Task: among 11 crystals of space group P4mm, find one with a density of states near the Fermi level of 0.6 states/eV per atom (tolerance 0.1 states/eV per atom). Method: SCAN, in VASP 6.6.1, one candidate per run.

Values of volume per atom from earlier calculations are as follows.

| candidate | volume per atom (Å³) |
|---|---|
| BaPd2GeP | 20.27 |
| TiAlCoPt | 13.44 |
| TiAlCoAg | 14.02 |
| TiAlCoCu | 12.59 |
| NbWSi2Ge2 | 14.70 |
| TaWSi2Ge2 | 14.55 |
| WMoSi2Ge2 | 14.07 |
| TiAlCoNi | 12.23 |
| InCuSn | 20.62 |
| BaPd2AsP | 21.46 |
| Hf2CdAg | 19.93 |

Trend for crystals of space group P4mm from earlier results: larger volume per atom, mostly lower density of states near the Fermi level. The candidates are chosen accordingly. First, Hf2CdAg. Result: 0.3 states/eV per atom. Too low, so a crystal with a smaller volume per atom is next: NbWSi2Ge2, with volume per atom 14.70 Å³. It gives 0.2 states/eV per atom. Against the rule of thumb, NbWSi2Ge2 moved the result away from the target. Volume per atom alone does not decide, and the search goes on. Since the last result is too low, the next candidate has a smaller volume per atom: TiAlCoNi, at 12.23 Å³, giving 0.9 states/eV per atom. Estimate (straight line, last two results): volume per atom of 13.29 Å³. Remaining candidate closest to it: TiAlCoPt, 13.44 Å³. Result: 0.7 states/eV per atom. The target is 0.6 states/eV per atom, and this crystal meets it. Total: four runs.